The aim of this search is to find which of 10 crystals that contain iridium has a Fermi velocity of 5.0 ×10⁵ m/s, within 0.1 ×10⁵ m/s. The Fermi velocity is calculated with PBE in Quantum ESPRESSO 7.5 for one candidate at a time.

Earlier calculations give the volume per atom for each candidate, as shown in the following table.

| candidate | volume per atom (Å³) |
|---|---|
| CoIrSi2 (P4/mmm) | 12.07 |
| AlCoIrW (P4mm) | 13.41 |
| HfIr3 (Cu3Au type) | 15.57 |
| NiCuIrRu (Pmm2) | 12.93 |
| MgIrP2 (R3m) | 20.97 |
| Co2Ir (I4/mmm) | 12.28 |
| AgRhIr2 (P3m1) | 15.10 |
| LiIr (WC type) | 13.49 |
| Ni2AuIr (Pmmm) | 13.62 |
| CoIr2Ru (C2/m) | 13.50 |

Earlier results suggest a useful rule for crystals that contain iridium: where the volume per atom is larger, the Fermi velocity is mostly higher as well. The search followed this rule in choosing candidates. For HfIr3, the first candidate, the Fermi velocity is 4.8 ×10⁵ m/s. The value falls short of the target, and the search therefore moves to a larger volume per atom. For MgIrP2, with a volume per atom of 20.97 Å³, the result is 5.0 ×10⁵ m/s. This value meets the target within the tolerance, so this crystal is the one being looked for.